**Finding the pressure that gives BaSrRu2O6 (Imm2) a wanted lattice parameter b**

For BaSrRu2O6 (Imm2), we look for the pressure that brings the lattice parameter b to 7.8589 Å, within 0.0100 Å. Each setting is calculated with MACE-MPA-0, using MACE. Possible runs are restricted to the settings 0, 5, 10 and 20 GPa.

At 0 GPa the result is 8.0064 Å. The value so far is too high. Since pressure usually shortens the lattice parameters, the next setting should lie on the side that corrects this, so the next run uses 10 GPa. It gives 7.8590 Å. That is within tolerance: 10 GPa gives 7.8590 Å, after two runs in all.